Here is a search problem. Which of these 11 crystals that contain indium has a band gap of 1.457 eV to within 0.090 eV? We answer it with PySCF 2.15.1 at the PBEsol0 level, one candidate after another. The structures used here were relaxed beforehand with PBEsol.

Each candidate's mean atomic mass is known in advance and listed here.

```
candidate	mean atomic mass (u)
GaIn3Sb2As2 (P3m1)	100.9
ScGaIn2N4 (P3m1)	50.0
Ga2In2SbAs2P (Pm)	84.0
ScAlIn2N4 (P3m1)	44.7
YScIn2N4 (P3m1)	52.4
AlInAsP (P3m1)	61.9
InAlSb2 (P-4m2)	96.3
InAlN2 (P3m1)	42.5
GaInAsP (Pmn2_1)	72.6
In2Te5 (I4/m)	123.9
AlIn3As3P (P3m1)	78.4
```

Among crystals that contain indium, a higher mean atomic mass has mostly gone with a smaller band gap in earlier results, which tells us where to look.

The first candidate is AlInAsP. Its band gap comes out as 2.076 eV. Too high a result points to a higher mean atomic mass, and AlIn3As3P, at 78.4 u, is calculated next, yielding 1.508 eV. This is within the tolerance. The answer is AlIn3As3P, with 1.508 eV, found after two runs.